For Cs2KInI6 (Fm-3m), the strain normal to the plane is to be brought to -0.463 %, within 0.090 %, by choice of biaxial strain in the (001) plane. Each run is a calculation with PBE in SIESTA. Admissible settings: -2.4, -1.2, +1.2 and +2.4 %. No intermediate values can be computed.

A first calculation at +2.4 % returns -0.874 %. The current result is too low. It is known that a crystal that is stretched in a plane usually gets thinner across it. The search therefore moves to +1.2 %, which yields -0.446 %. This meets the target -0.463 % within the tolerance. The search ends, having taken two runs.